The goal is a crystal with a density of 3.27 g/cm³, within 0.20 g/cm³. The candidates are 9 crystals that contain chlorine. We compute them one after another with PBE in VASP 6.6.1. The following table gives the known mean atomic mass for all candidates.

```
candidate   structure  mean atomic mass (u)
Mg2Cl          I4/mmm                    28
Si3Cl       ReO3 type                    30
GdCl         wurtzite                    96
ScI2Cl         P6/mmm                    84
Hg2ICl         P4/mmm                   141
Be3Cl           Pm-3n                    16
CdCl3            R-3m                    55
TlCl        CsCl type                   120
Si3Cl      Cu3Au type                    30
```

In earlier results for crystals that contain chlorine, a higher mean atomic mass usually accompanies a higher density. Candidates are chosen with this in mind.

We start with Si3Cl (Cu3Au type), which gives 2.84 g/cm³.

The result is too low. We therefore pick a crystal with a higher mean atomic mass: CdCl3, at 55 u. It gives 3.29 g/cm³.

The target, 3.27 g/cm³, is thus met by this crystal. In total the search took two runs.